For Pb5Te4S (I4/mmm), I searched for the biaxial strain in the (001) plane that brings the strain normal to the plane to -0.24 % ± 0.02 %. All runs used PBE in VASP 6.6.1. Calculations can be carried out at -1.5, -0.75, +0.75 and +1.5 % and at no other setting.

At -0.75 %, the first result was 0.12 %.
The last value was too high. Because a crystal that is stretched in a plane usually gets thinner across it, I chose +1.5 % for the next run, and it gave -0.23 %.
The result lies within the tolerance of the target, so no further runs are needed.